At which biaxial strain in the (0001) plane does Si5Sn (P3m1) reach a density of 3.125 g/cm³, within 0.010 g/cm³? This is determined by calculations with r2SCAN in VASP. Runs exist for -2.4, -1.2, 0, +1.2 and +2.4 % only. Other settings are not covered.

At -2.4 %, the first calculation yields 3.340 g/cm³. -1.2 % is chosen next. The value so far is too high, and stretching a crystal usually lowers its density. The run with -1.2 % gives 3.276 g/cm³.

A straight line through the last two runs reaches the target at about +1.6 %. The nearest available setting is +1.2 %, which gives 3.153 g/cm³. The value moved toward the target but did not reach it, so +2.4 % is tried next. It gives 3.093 g/cm³. The target 3.125 g/cm³ is bracketed but not met. The results for +1.2 % and +2.4 %, two neighbouring settings, both miss the tolerance. +1.2 % is the closer of the two, with 3.153 g/cm³. A linear fit through both results meets 3.125 g/cm³ at about +1.8 %.